Target: a Young's modulus of 22 GPa within 1 GPa, among 10 crystals of space group P-43m. Each candidate is calculated in turn with CHGNet 0.3.0 in the chgnet package.

Values of volume per atom for the candidates, taken from earlier calculations:

<table>
<tr><th>candidate</th><th>volume per atom (Å³)</th></tr>
<tr><td>ZnCd3S4</td><td>24.669</td></tr>
<tr><td>SiGe3C4</td><td>11.730</td></tr>
<tr><td>ZnCd3Te4</td><td>34.548</td></tr>
<tr><td>Ga4Sb3As</td><td>28.270</td></tr>
<tr><td>Ga3InAs4</td><td>25.381</td></tr>
<tr><td>Ga4As3P</td><td>22.887</td></tr>
<tr><td>Ga4As3N</td><td>20.560</td></tr>
<tr><td>AlIn3P4</td><td>24.491</td></tr>
<tr><td>Ge7Sn</td><td>25.361</td></tr>
<tr><td>ZnCd3Se4</td><td>28.184</td></tr>
</table>

The choice is guided by earlier results for crystals of space group P-43m: where the volume per atom is larger, the Young's modulus is mostly lower.

The first candidate is SiGe3C4, with a Young's modulus of 103 GPa. The result is too high, so Ga4Sb3As follows, with a larger volume per atom of 28.270 Å³. It yields 19 GPa. By a straight line through the last two results, the target lies at a volume per atom of about 27.679 Å³. ZnCd3Se4 (28.184 Å³) is nearest and yields 15 GPa. The result for ZnCd3Se4 goes the wrong way, showing that volume per atom is not all that counts. The search continues. To bring the value up, Ge7Sn with a smaller volume per atom (25.361 Å³) is calculated next: 12 GPa. The result for Ge7Sn moved away from the target, against the rule of thumb, so volume per atom is not all that counts. The search goes on. To bring the value up, AlIn3P4 with a smaller volume per atom (24.491 Å³) is calculated next: 22 GPa. The result is within the tolerance, and this crystal is the one sought.